Finding the biaxial strain in the (110) plane that gives Ti (fcc) a chosen strain normal to the plane

We seek the biaxial strain in the (110) plane at which Ti (fcc) has a strain normal to the plane of -1.340 %, within 0.300 %. The calculations use PBE in VASP 6.6.1. The available settings are -3, -1.5, +1.5 and +3 %. No others can be used.

A run at +3 % comes first. It returns -2.526 %.

The value so far is too low. We know that a crystal that is stretched in a plane usually gets thinner across it. The next setting is therefore +1.5 %. It gives -1.297 %. The result is close enough to -1.340 %. No further run is needed.